Which of 13 crystals of space group Cmmm that contain sulfur has a formation energy of -0.54 eV/atom, within 0.06 eV/atom? We calculate the formation energy for one candidate at a time with PBE in GPAW.

The volume per atom of every candidate is known from earlier calculations. The table lists them.

| candidate | volume per atom (Å³) |
|---|---|
| GeSnS4 | 22.4 |
| Ga4Te3S | 27.2 |
| ZrHfS4 | 23.2 |
| Mg3ZnS4 | 17.6 |
| In4Te3S | 31.8 |
| SnPb3S4 | 26.5 |
| GePbS4 | 23.8 |
| InSbS2O2 | 18.0 |
| TaFeS4 | 18.3 |
| HfTi3S4O4 | 15.1 |
| HfSnS4 | 23.4 |
| Ge3SnS4 | 21.2 |
| HfTi3S8 | 20.6 |

Earlier results for crystals of space group Cmmm that contain sulfur link the two properties: a larger volume per atom usually means a higher formation energy. We use this to choose.

GeSnS4 is tried first. Its formation energy is -0.09 eV/atom. That is too high. So we take a crystal with a smaller volume per atom: InSbS2O2, at 18.0 Å³. It gives -0.70 eV/atom. A straight line through the last two results puts the target at a volume per atom of about 19.2 Å³. The closest remaining candidate is TaFeS4, at 18.3 Å³. It gives -0.58 eV/atom. This crystal fits. No further candidate is needed.